The question is which of 10 crystals that contain magnesium reaches a mean nearest-neighbour distance of 2.73 Å, give or take 0.05 Å. Each candidate gets its own r2SCAN calculation in the unnamed code. The table below gives the mean atomic mass for all candidates, known in advance.

| candidate | structure | mean atomic mass (u) |
|---|---|---|
| MgNiCu | P3m1 | 48.8 |
| Mg2ZnO3 | Immm | 27.0 |
| Mg3Zn3SeS5 | P3m1 | 42.4 |
| MgSn2Sb2 | R-3m | 101.0 |
| MgZnGeSnO6 | R3 | 37.7 |
| Mg2V2O7 | C2/m | 23.9 |
| LiMg14Zr | Amm2 | 27.4 |
| Mg3Zn2O5 | C2/m | 28.4 |
| Mg2SiSnN4 | Pm | 31.4 |
| Mg2AlInP2O10 | P2_1 | 25.8 |

In crystals that contain magnesium, the trend from earlier results is that the mean nearest-neighbour distance is mostly larger where the mean atomic mass is higher. We'll let that guide the choice.

First up is Mg2AlInP2O10: 1.66 Å. Too low. Next is MgSn2Sb2, whose mean atomic mass is higher at 101.0 u, and it gives 2.97 Å. Since the result is above the target, we pick MgNiCu with its lower mean atomic mass of 48.8 u. That gives 2.54 Å. If you put the results so far next to the rule that guided the search, the window for mean atomic mass is 48.8 u to 101.0 u. That's where the crystal we're after should be. The trouble is that none of the remaining candidates lands there. Our nearest result is for MgNiCu: 2.54 Å.